Using PET-OMAD-S in UPET 0.3.1, we look for the biaxial strain in the (001) plane that brings the density of AlGa5N6 (Cm) to 5.578 g/cm³, within 0.010 g/cm³. The set of possible runs is fixed: -1.6, -0.8, 0, +0.8 and +1.6 %.

Starting at 0 %, the result is 5.665 g/cm³. As stretching a crystal usually lowers its density, and the result so far is too high, +0.8 % is tried next. It yields 5.611 g/cm³. The linear estimate based on the last two results is about +1.29 %, so the next run is at +1.6 %, the nearest available setting. It gives 5.557 g/cm³. Between the neighbouring settings +0.8 % and +1.6 % the result crosses 5.578 g/cm³, but neither run is within the tolerance, so no available setting will do. The closest result is 5.557 g/cm³, from +1.6 %. A linear estimate places the target at about +1.29 %.